At which strain along [010] under uniaxial stress does the density of NbWS4 (Cm) reach 6.244 g/cm³, within 0.010 g/cm³? rev-vdW-DF2 calculations in VASP 6.6.1 are used to find out. Runs are available only at -4.5, -3, -1.5 and 0 %.

The first run, at −3 %, gives 6.219 g/cm³. Because stretching a crystal usually lowers its density, a value that is too low calls for a move toward −4.5 %. That run gives 6.283 g/cm³. The available settings do not reach 6.244 g/cm³ within the tolerance. It lies between the results for −4.5 % and −3 %, which are neighbours. −3 % is nearest, with 6.219 g/cm³. By linear interpolation, the target corresponds to about −3.6 %.